The task is to find, among 11 crystals of space group P4/mmm that contain oxygen, one with an elastic constant C13 of 84 GPa, to within 3 GPa. Each candidate is calculated separately with PBEsol in VASP 6.6.1.

The table below lists the mean nearest-neighbour distance of each candidate, taken from earlier calculations.

\begin{tabular}{lr}
\hline
candidate & mean nearest-neighbour distance (Å) \\
\hline
HfTiPb2O6 & 2.14 \\
Sr2HfTiO6 & 2.14 \\
YMgNO & 2.25 \\
Ba2ZrPbO6 & 2.27 \\
Ba2TiPbO6 & 2.18 \\
SrZrTeO2 & 2.45 \\
ZrTiPb2O6 & 2.15 \\
BaSrZr2O6 & 2.24 \\
SrZrSeO2 & 2.38 \\
LuBi2BrO4 & 2.39 \\
Ba2TiSnO6 & 2.17 \\
\hline
\end{tabular}

For crystals of space group P4/mmm that contain oxygen, previous results suggest a simple guide: where the mean nearest-neighbour distance is larger, the elastic constant C13 is mostly lower. The candidates are picked with this in mind.

First calculated is HfTiPb2O6, and the result is 108 GPa. Since the result lies above the target, we turn to a crystal with a larger mean nearest-neighbour distance. This is BaSrZr2O6, at 2.24 Å, and it gives 79 GPa. That is too low, so the next candidate has a smaller mean nearest-neighbour distance: Ba2TiPbO6, with 2.18 Å. It gives 85 GPa. This is close enough to 84 GPa, so this crystal is the answer to the search.